Here's the question. We have 12 crystals of three elements. Which one has a bulk modulus of 62.0 GPa, within 5.0 GPa? We calculate the bulk modulus with LDA in GPAW, one candidate at a time.

We already know the volume per atom of each candidate from earlier calculations. Here they are.

\begin{tabular}{lr}
\hline
candidate & volume per atom (Å³) \\
\hline
HfNiGe (half-Heusler) & 15.7 \\
Sn2SeS (P4/mmm) & 24.3 \\
Li9BiSb2 (Immm) & 16.8 \\
Ti3InC (Pm-3m) & 14.4 \\
ScAlCu2 (Heusler) & 13.9 \\
Hg4SeS3 (P3m1) & 25.5 \\
InCuO2 (R-3m) & 13.2 \\
MgZnAg2 (Heusler) & 15.5 \\
ScRhSe (half-Heusler) & 17.7 \\
CsPbI3 (cubic perovskite) & 46.1 \\
Ga3InAs4 (P-43m) & 23.5 \\
HfTiN2 (P-6m2) & 10.2 \\
\hline
\end{tabular}

We look at earlier results for crystals of three elements. Those with a larger volume per atom mostly show a lower bulk modulus. So we choose with that in mind.

Start with HfTiN2. It comes out at 301.4 GPa. Above target. Next is CsPbI3, whose volume per atom is larger, at 46.1 Å³. We get 20.5 GPa. Below target. Next is Hg4SeS3, whose volume per atom is smaller, at 25.5 Å³. We get 63.5 GPa. This crystal fits. The search ends here.